The aim is to find the biaxial strain in the (001) plane at which Nb3B4 (Immm) has a volume per atom of 9.869 Å³, within 0.020 Å³. The runs use PET-OMAD-S in UPET. The possible settings are -3, -2, -1 and 0 %. Values between them were not calculated.

The search starts at -2 %. This gives 10.007 Å³. The last result was too high. In general, stretching a crystal usually gives it more volume. This led to -3 % as the next setting, with a result of 9.865 Å³.

The result lies within the tolerance. No further runs were needed. An interpolation between the runs places exactly 9.869 Å³ at about -2.97 %.